The aim is to identify which of 9 crystals that contain palladium has a transverse speed of sound of 2.50 km/s within 0.05 km/s. Candidates are calculated one after another with PET-OMAD-S in UPET 0.3.1.

Below, each candidate is listed with its volume per atom from earlier calculations.

| candidate | structure | volume per atom (Å³) |
|---|---|---|
| BaPd5 | P6/mmm | 18.78 |
| PdPtSi | half-Heusler | 15.09 |
| TiPd3 | Cu3Au type | 14.46 |
| Pd2SiGe | Pmn2_1 | 15.16 |
| InPd | CsCl type | 17.13 |
| Pd2BiAs | P-6m2 | 19.64 |
| PdRuGe2 | Pmc2_1 | 15.03 |
| CaPdTe | I4_1md | 24.54 |
| InPd2Ge | Pmn2_1 | 17.09 |

The choice of candidates is guided by earlier results for crystals that contain palladium, in which a larger volume per atom mostly goes with a lower transverse speed of sound.

The calculation of InPd2Ge is carried out first and gives 1.96 km/s. A smaller volume per atom is sought in the next candidate because the last result lies below the target. This leads to TiPd3, with 14.46 Å³, which gives 3.03 km/s. Drawing a straight line through the last two points, the target should sit near a volume per atom of 15.76 Å³. Pd2SiGe is nearest among those left, with 15.16 Å³, and comes out at 2.50 km/s. The search ends here, since this crystal reaches the target of 2.50 km/s within the tolerance after three runs.